Calculations with GPAW 26.7.0 at the r2SCAN level are employed to determine the pressure at which the band gap of Pb2TeSe (R-3m) equals 0.604 eV within 0.006 eV. Structural relaxation preceded the calculations and was performed with PBEsol. Only the settings 0, 0.5, 1 and 2 GPa are accessible to the calculations, which restricts the comparison to these points.

At 0.5 GPa, the initial calculation yields 0.691 eV. Being too high, the value calls for a second run to find the direction, and at 0 GPa this yields 0.718 eV. The last two results, joined by a straight line, point to a setting of about 2.11 GPa. The nearest one, 2 GPa, gives 0.605 eV. As this result falls within the tolerance around the target of 0.604 eV, the search stopped at this point.

The following table gathers all of the runs just described, kept in their original sequence.

```json
[
  {"pressure (GPa)": 0.5, "band gap (eV)": 0.691},
  {"pressure (GPa)": 0, "band gap (eV)": 0.718},
  {"pressure (GPa)": 2, "band gap (eV)": 0.605}
]
```